Target: a density of 6.477 g/cm³ ± 0.010 g/cm³ for BaSnN3 (cubic perovskite). The setting varied is pressure, and each run is an r2SCAN calculation in VASP 6.6.1. The available settings are limited to 0, 1.5, 3 and 6 GPa.

Starting at 0 GPa, the value obtained is 6.404 g/cm³. The current value is too low, and pressure raises the density. The search therefore continued with 3 GPa, which produced 6.554 g/cm³. From a linear estimate the target should lie at roughly 1.5 GPa. The run is made at 1.5 GPa, the closest available setting, and returns 6.480 g/cm³. The result falls within the tolerance, which completes the search.